The pressure that gives NaCoO2 (R-3m) a chosen change in volume per atom

Calculations with PBEsol, run in VASP, were used to find the pressure that brings the change in volume per atom of NaCoO2 (R-3m) to −2.401 %, allowing a deviation of 0.300 %. For this question the available runs cover 2.5, 5, 7.5 and 10 GPa only.

The first run, at 5 GPa, gives −3.053 %. The result is below what is sought. To learn which way the setting should change, a second calculation is done at 7.5 GPa, which gives −4.404 %. The value moved in the wrong direction, so the search turns around to 2.5 GPa, which yields −1.594 %. No available setting reaches the target of −2.401 % within the tolerance. It falls between the results of the neighbours 2.5 GPa and 5 GPa, of which 5 GPa, with −3.053 %, is the closer. Joining the two results with a straight line puts the target at approximately 3.9 GPa.